Target: mean nearest-neighbour distance of CaSe (rock salt) equal to 2.930 Å (tolerance 0.001 Å). Varied: strain along [001] under uniaxial stress. Method: PBEsol, VASP. No runs are provided outside the set 0, +1, +2 and +3 %.

The search starts at 0 %, which gives 2.938 Å.

+2 % is run second. The first run used an extreme setting and gave too high a value, which leaves only settings on one side. The value for +2 % is 2.930 Å. The result matches 2.930 Å within the tolerance. The search ends after two runs.